The aim is to find the biaxial strain in the (0001) plane at which NbVC2 (P-6m2) attains a Fermi velocity of 4.02 ×10⁵ m/s (tolerance 0.04 ×10⁵ m/s). Calculations with PBEsol in GPAW are used to answer this. Only the settings -3, -2, -1 and 0 % are accessible to the calculations.

The search begins at 0 %, which gives 4.31 ×10⁵ m/s.
An extreme setting was used for the first run, and the resulting value exceeded the target. The remaining settings all lie on one side of it. Of these, -1 % came next and gave 4.00 ×10⁵ m/s.
The target is thereby reached within the tolerance, which ends the search after a total of two runs.